I searched for the thickness of a film with (11-20) faces that gave Ag2PdSn (P3m1) a surface energy of 0.921 J/m² within 0.007 J/m², calculating each setting with PBEsol in SIESTA 5.4.2. Runs were possible at 4.6, 6.1, 7.7 and 9.2 Å and at no other settings.

The starting point was 6.1 Å, and the run there gave 0.955 J/m². The value was above the target, but a single run gave no direction, so I tried 9.2 Å as well. That gave 0.891 J/m². Since the target fell between the values at 6.1 Å and 9.2 Å, I tried 7.7 Å, which lies in between. That gave 0.922 J/m². That matched the target of 0.921 J/m² within the tolerance, so I stopped.